At which strain along [0001] under uniaxial stress does the mean nearest-neighbour distance of Si3Sn (R3m) come to 2.4301 Å, within 0.0020 Å? We answer this with calculations using RPBE in SIESTA 5.4.2. The setup permits runs at -3, -1.5, 0, +1.5 and +3 %. No intermediate or further settings enter the calculation.

We begin with a run at 0 %. It gives 2.4528 Å. So far the value is too high. We know that stretching a crystal usually moves its atoms apart. The next run therefore uses -3 % and returns 2.4314 Å. With this result inside the tolerance around the target of 2.4301 Å, the search concludes after two runs.